This section looks for the strain along [0001] under uniaxial stress at which the transverse strain of Pt (hcp) is 0.203 %, within 0.040 %. All runs use PBE in Quantum ESPRESSO 7.5. Calculations can be carried out only at the following settings: -1.5, -0.75, +0.75 and +1.5 %.

The search starts at +1.5 %, which gives −0.398 %. So far the result is too low, and a crystal that is stretched in one direction usually shrinks across it. This points to −0.75 % as the next setting, which yields 0.223 %.

With 0.223 %, the run at −0.75 % meets the target. In total, two runs were made. Between the runs, interpolation puts the point of exactly 0.203 % at about −0.678 %.